One candidate at a time, HSE06@PBE calculations in GPAW give the band gap of 12 crystals of three elements, until one reaches 3.89 eV within 0.10 eV. These calculations start from structures relaxed with another method, PBE. For all candidates, the mean atomic mass is known beforehand:

```
candidate,mean atomic mass (u)
Li4SeS (P4/mmm),23.13
KAuF4 (I4/mcm),52.01
CsAu3Se2 (P-3m1),146.96
Cd3Se2S (P3m1),87.87
Cs2SnI6 (Fm-3m),127.33
GaBiO3 (R-3c),65.34
AlGaS3 (R-3),38.58
ZrHfS4 (I-4m2),66.33
Pb4Se3S (Pm-3m),137.22
Cd2HgS3 (P6_3mc),86.93
Mg3ZnO4 (Cmmm),25.29
Ba3SrO4 (Pm-3m),70.45
```

Earlier results for crystals of three elements show that those with a higher mean atomic mass mostly have a smaller band gap. The search uses this to choose the next candidate.

First calculated is Cd2HgS3. Its band gap comes out as 1.24 eV.

To raise the result, the search moves to a lower mean atomic mass, choosing Li4SeS (23.13 u). Its result is 3.84 eV.

That is within the tolerance, which ends the search with this crystal.